Calculations with PBEsol, carried out in GPAW, are used to find the strain along [0001] under uniaxial stress that brings the mean nearest-neighbour distance of ZnCdSeS (P3m1) to 2.442 Å, within 0.001 Å. Calculations are available only at the following settings: 0, +1.2, +2.4 and +3.6 %.

At 0 %, the starting point, the result is 2.438 Å. At this point the value is too low. From physics, stretching a crystal usually moves its atoms apart, so +2.4 % comes next, with a result of 2.449 Å. The last two runs, joined by a straight line, point to roughly +0.9 %. +1.2 % is the closest setting available and yields 2.443 Å. That result meets the target of 2.442 Å within the tolerance, so no further runs are needed.

All runs are collected in the following table, in the order carried out.

```
strain (%)  mean nearest-neighbour distance (Å)
0                                         2.438
2.4                                       2.449
1.2                                       2.443
```